This search looks for a crystal among 12 crystals of space group P-6m2 whose density of states near the Fermi level comes to 0.273 states/eV per atom, to within 0.020 states/eV per atom. Each is calculated in turn with LDA in GPAW 26.7.0 with local orbitals. All structures were relaxed with rev-vdW-DF2 before these calculations. Mean atomic mass, already available, per candidate:

\begin{tabular}{lr}
\hline
candidate & mean atomic mass (u) \\
\hline
BeCu2SiC2 & 31.4 \\
ReWTe4 & 146.7 \\
ZnGeSeS & 62.3 \\
BeHg2SiC2 & 77.0 \\
ReWS4 & 83.0 \\
BSbN2 & 40.1 \\
TaReSe2S2 & 98.2 \\
TaMoSe2S2 & 83.2 \\
TaMoTe4 & 131.2 \\
ReWSe4 & 114.3 \\
TaFeSe4 & 92.1 \\
HfMoTe4 & 130.8 \\
\hline
\end{tabular}

Earlier results on crystals of space group P-6m2 show a trend: where mean atomic mass is higher, density of states near the Fermi level is mostly higher. Candidates are chosen with this in mind.

1. BeHg2SiC2 is run first and gives 0.370 states/eV per atom.
2. Result too high. Next candidate ZnGeSeS, mean atomic mass 62.3 u, lower than before. Result 0.259 states/eV per atom.

Match found after two runs: this is the crystal that was sought.